For Ba2TiSnO6 (P4/mmm), the goal is a mean nearest-neighbour distance of 2.152 Å within 0.002 Å, and the biaxial strain in the (110) plane that gives it is sought through rigid-ion Morse calculations in LAMMPS 22 Jul 2025. Runs are possible at -3, -2, -1 and 0 % only, so the answer has to be one of these settings.

At 0 %, the first run yields 2.173 Å.
It is known that stretching a crystal usually moves its atoms apart. With the current value too high, this points to -2 %, and the result there is 2.151 Å.
This is within the tolerance, and the search ends after two runs.